Setting pressure to reach a given mean nearest-neighbour distance in AlBAsN (P-6m2)

The pressure giving AlBAsN (P-6m2) a mean nearest-neighbour distance of 1.866 Å (within 0.001 Å) is sought. Each run uses PBE+D3 in CP2K. Runs are available only at 0, 1.5, 3 and 4.5 GPa.

Initial setting 1.5 GPa, result 1.874 Å. Because pressure usually brings the atoms closer together, a value that is too high calls for a step toward 3 GPa. Run at 3 GPa: 1.870 Å.

A line through the last two results gives about 4.5 GPa. Nearest setting is 4.5 GPa, result 1.866 Å. This is within the tolerance around the target of 1.866 Å, so the search ends here after three runs.